We want the band gap of InGaZnO4 (R3m) to be 1.418 eV, within 0.005 eV, and vary the strain along [0001] under uniaxial stress to get there. The calculations use LDA in VASP. Possible runs are restricted to the settings -4.5, -3, -1.5 and 0 %.

Starting at -1.5 %, the value comes out as 1.370 eV.

This is too low, and one run does not show which way to go, so a second run is made at -3 %. It gives 1.417 eV.

Since this lies within the tolerance, the setting is accepted and the search ends.